Target band gap among crystals that contain zinc

The search covers 12 crystals that contain zinc and looks for a band gap of 0.409 eV within 0.060 eV. Each candidate is calculated in turn with AM05 in ABINIT. Before these calculations, each structure was relaxed with PBEsol.

The mean atomic mass of each candidate is already known:

```
candidate              mean atomic mass (u)
Zn2CdS3 (P3m1)                        56.56
ZnTe (P6_422)                         96.49
ZnSiSbP (I2_12_12_1)                  61.55
ZnCd2S3 (Cmc2_1)                      64.40
MgZn2CdSe2S2 (Cm)                     61.19
ZnSiBiSb (I2_12_12_1)                106.05
Zn3CdTeS3 (P3m1)                      66.54
ZnSiSbAs (I2_12_12_1)                 72.54
Mg2ZnSnO4 (I4mm)                      37.09
MgZn2CdSe3S (Cm)                      67.06
MgZnAl3GaO8 (R3m)                     26.31
LuZnAgP2 (P3m1)                       82.03
```

Among crystals that contain zinc, earlier results show that a higher mean atomic mass mostly goes with a smaller band gap. This guides the choice of candidates.

First, LuZnAgP2 is calculated. Its band gap is 0.289 eV. Next, with a lower mean atomic mass: ZnSiSbAs (72.54 u), giving 0.348 eV. From a straight line through the last two runs, the target lies near a mean atomic mass of 62.73 u. ZnSiSbP (61.55 u) is nearest among the rest and gives 0.420 eV. The crystal therefore meets the target 0.409 eV, which completes the search.